For GaInSeS (single layer), the question is at which biaxial strain in its plane the band gap reaches 1.524 eV, within 0.001 eV. Calculations with PBE in FLEUR answer it one run at a time. The atomic positions and cell shapes come from an earlier relaxation with LDA, a different method from the one used for the values themselves. The calculations can only be carried out at a fixed set of settings, namely -1.5, 0, +1.5 and +3 %.

A first calculation at 0 % yields 1.528 eV. The value is above the target, but from one run we cannot yet tell which way the setting should change. A second run at +1.5 % gives 1.525 eV. This result is within the tolerance, which brings the search to an end.